## Locating the pressure at which AlGa3P4 (Amm2) attains a target lattice parameter a

We determine the pressure at which the lattice parameter a of AlGa3P4 (Amm2) reaches 3.803 Å within 0.004 Å, using PBEsol calculations in VASP 6.6.1. Calculations are available only at the following settings: 0, 1.5, 3, 4.5 and 6 GPa.

An initial run at 0 GPa gives 3.852 Å. The current value is too high. Since pressure usually shortens the lattice parameters, the next run uses 1.5 GPa and gives 3.830 Å. Taking the last two results as linear gives about 3.3 GPa for the target. The nearest available setting is 3 GPa, with 3.810 Å. The step went the right way but fell short. A run further on, at 4.5 GPa, yields 3.791 Å. The search ends without a match. Adjacent settings 3 GPa and 4.5 GPa bracket the target of 3.803 Å, yet both results fall outside the tolerance. The nearest result is 3.810 Å, from 3 GPa, and a straight line between the two reaches the target near 3.6 GPa.